Finding a crystal with a chosen electron affinity among films that contain germanium

The task is to find, among 8 films that contain germanium, a crystal with an electron affinity of 5.20 eV to within 0.06 eV. Each candidate is calculated in turn with WC in Quantum ESPRESSO. Before these calculations, the structures had been relaxed with PBEsol. For each candidate, the band gap has already been calculated, and these values are collected in the following table.

| candidate | crystal structure | film | band gap (eV) |
|---|---|---|---|
| Ge3Br(111) | – | 10 Å, H-capped, Br at the surface | 0.2 |
| GeO2(001) | – | 7 Å, Ge at the surface | 0.6 |
| Ge2SnSe2S(11-20) | P3m1 | 7.9 Å | 0.8 |
| SiGeN2O(010) | Cm | 8.9 Å | 2.0 |
| SiGe2H(001) | – | 10 Å, H-capped, H at the surface | 0.8 |
| SiGe2Br(001) | – | 10 Å, H-capped, Br at the surface | 0.6 |
| Ge3H(111) | – | 10 Å, H-capped, H at the surface | 0.5 |
| Si5Ge(100) | I-4m2 | 3.9 Å, H-capped | 2.0 |

For films that contain germanium, earlier results indicate that the electron affinity is mostly smaller where the band gap is larger, and the search made use of this. The first calculation, for SiGeN2O(010), yields 4.61 eV. To raise the result, we choose a crystal with a smaller band gap, Ge2SnSe2S(11-20) at 0.8 eV, which gives 4.02 eV. Against the rule of thumb, the step to Ge2SnSe2S(11-20) moved the result away from the target. The band gap is therefore not all that matters, and we carry on. Since the result lies below the target, we turn to a crystal with a smaller band gap, namely Ge3Br(111) (0.2 eV), which yields 5.16 eV. Its value matches the target of 5.20 eV within the tolerance, so this crystal is the one the search was looking for.